Identifying a crystal with the target minimum direct gap among films with (010) faces

To find a minimum direct gap of 0.945 eV within 0.100 eV among 10 films with (010) faces, candidates are calculated one at a time with r2SCAN in VASP.

Earlier calculations give the following values of mean nearest-neighbour distance for the candidates.

```
candidate	crystal structure	film	mean nearest-neighbour distance (Å)
La3SiI5(010)	P-1	8.7 Å	3.0032
AlIn2Sb3(010)	Imm2	6.8 Å	2.7533
Ca2Ge(010)	Pnma	9.6 Å	2.9464
TaNbO5(010)	P2_1/m	9.6 Å	1.8766
CdBiS2Br(010)	C2/m	8.0 Å	2.6095
InI(010)	Cmcm	12.4 Å	3.2048
HfTiO4(010)	P2_12_12	10.1 Å	1.8954
YScInN3(010)	Imm2	7.0 Å	2.2930
YScO3(010)	P2_1/m	3.7 Å	2.0542
CaAl2O4(010)	P2_1/m	3.8 Å	1.9180
```

Earlier results for films with (010) faces show that those with a larger mean nearest-neighbour distance mostly have a smaller minimum direct gap, which guides the choice.

The first candidate, La3SiI5(010), gives 0.678 eV. Being too low, the result calls for a smaller mean nearest-neighbour distance. Ca2Ge(010), with 2.9464 Å, gives 0.317 eV. Contrary to the rule of thumb, the result moved away from the target with Ca2Ge(010). Factors other than the mean nearest-neighbour distance play a role, and we go on. A smaller mean nearest-neighbour distance should raise the result, so AlIn2Sb3(010) (2.7533 Å) is calculated next, giving 1.006 eV. This crystal matches the target of 0.945 eV within tolerance and is the one sought, found after three runs.